**A worked search: matching a target work function among films that contain germanium**

Here we search 12 films that contain germanium for one with a work function of 3.696 eV, with a tolerance of 0.040 eV. Each step is an r2SCAN calculation in VASP for a single candidate.

Earlier calculations give the mean nearest-neighbour distance for every candidate, as shown in the following table.

\begin{tabular}{lrrr}
\hline
candidate & crystal structure & film & mean nearest-neighbour distance (Å) \\
\hline
VGe2Sb(11-20) & R3m & 5.5 Å & 2.51 \\
Hf2Ge(101) & I4/mcm & 4.1 Å & 2.77 \\
ScAgGe(10-10) & P-62m & 7.9 Å & 2.68 \\
HfGe2(001) & Cmcm & 5.6 Å & 2.63 \\
PtIrGe2(100) & Pmn2\_1 & 3.7 Å & 2.47 \\
HfTa2Ge6(001) & C222 & 13.7 Å & 2.67 \\
SrPtGe3(100) & I4mm & 4.5 Å & 2.66 \\
Pd6Si2Ge(10-10) & P-62m & 22.7 Å & 2.43 \\
CoNiGe2(010) & Pmc2\_1 & 17.6 Å & 2.31 \\
Ni2SiGe(010) & Pmc2\_1 & 11.3 Å & 2.28 \\
Na6ZnGe2(010) & C2/m & 7.8 Å & 2.77 \\
NiRuGe2(010) & Pmn2\_1 & 16.8 Å & 2.40 \\
\hline
\end{tabular}

When we look at earlier results for films that contain germanium, a larger mean nearest-neighbour distance tends to go with a smaller work function. That gives us a sensible way to choose.

We start with Ni2SiGe(010). The calculation gives 4.367 eV. Too high. The next candidate should have a larger mean nearest-neighbour distance, so we take VGe2Sb(11-20), at 2.51 Å, and get 4.247 eV. We are above the target, so we go to ScAgGe(10-10), whose mean nearest-neighbour distance of 2.68 Å is larger. This gives 3.719 eV. This crystal matches the target closely enough, and the search is complete.